**Matching a required effective hole mass within crystals of three elements**

The effective hole mass of 12 crystals of three elements is calculated one candidate at a time, with PBEsol+D3(BJ) in Quantum ESPRESSO, until one reaches 0.26 mₑ within 0.03 mₑ. The structures used here were relaxed with PBEsol in advance.

The band gap of each candidate, known from earlier calculations, is listed below.

\begin{tabular}{lrr}
\hline
candidate & structure & band gap (eV) \\
\hline
SrGa2As2 & P2\_1/c & 0.937 \\
CaZn2P2 & P-3m1 & 0.729 \\
Al5C3N & P6\_3mc & 0.734 \\
Ga6As5P & P3m1 & 0.582 \\
KLaS2 & R-3m & 2.545 \\
Mg6ZnS7 & R-3m & 1.836 \\
Mg8SeS7 & P3m1 & 2.653 \\
CaBe2P2 & P-3m1 & 0.621 \\
Al4As3P & Cm & 1.580 \\
CaCd2P2 & P-3m1 & 0.850 \\
KLaTe2 & R-3m & 1.549 \\
Al6As5P & P3m1 & 1.276 \\
\hline
\end{tabular}

Within crystals of three elements, earlier results show band gap and effective hole mass mostly rising together, a larger band gap with a larger effective hole mass. This guides the search. First candidate: Al5C3N. Its effective hole mass comes out as 0.85 mₑ. The value lies above the target, so Ga6As5P is chosen for its smaller band gap, 0.582 eV. It yields 0.09 mₑ. Following a linear estimate, the target should lie at a band gap of about 0.616 eV. No remaining crystal is closer to this than CaBe2P2, at 0.621 eV. Its result is 0.26 mₑ. This meets the target within the tolerance, so the search ends here with this crystal.